### Which share of S replaced by Se brings LiGaS2 (I-42d) to the wanted effective hole mass?

We look for the share of S replaced by Se at which the effective hole mass of LiGaS2 (I-42d) reaches 0.51 mₑ, within 0.01 mₑ, and answer this with PBEsol calculations in the unnamed code. We restrict the search to 25, 50, 75 and 100 %, since the setup allows runs at these settings only.

We start at 25 % and get 0.55 mₑ. At the outermost setting the first run gives a value that is too high. The remaining candidates all lie on one side, and the next run, with 75 %, gives 0.47 mₑ. A linear estimate from the last two runs puts the target near 50 %. We run the nearest available setting, 50 %, and get 0.51 mₑ. The value is close enough to 0.51 mₑ, so no further runs follow.